## Control of density in BeTe (wurtzite) by biaxial strain in the (0001) plane

We determine the biaxial strain in the (0001) plane at which the density of BeTe (wurtzite) reaches 5.29 g/cm³ to within 0.01 g/cm³, using PBEsol calculations in the unnamed plane-wave code. The search is restricted to the discrete settings -2.25, -1.5, -0.75 and 0 %.

A first run is performed at 0 % and gives 5.16 g/cm³.

The result to date is too low. It is established that stretching a crystal usually lowers its density, so the search continues with -1.5 %, for which a value of 5.29 g/cm³ is obtained. The result agrees with 5.29 g/cm³ to within the tolerance, so the search ends here, after two runs in total.